### Which biaxial strain in the (100) plane gives Ni3Pd (Cmmm) the wanted volume per atom

For Ni3Pd (Cmmm), the biaxial strain in the (100) plane giving a volume per atom of 11.869 Å³ within 0.020 Å³ is sought by calculation (MACE-MPA-0, MACE 0.3.16). The calculations can be done at -3.6, -2.4, -1.2 and 0 % and at no other settings.

Run 1, at 0 %, gives 12.181 Å³.

The value is too high. Stretching a crystal usually gives it more volume, so the search moves to -2.4 %, which gives 11.862 Å³.

That meets the target 11.869 Å³ within tolerance. Search stopped after two runs.

Interpolation between runs puts exactly 11.869 Å³ at about -2.35 %.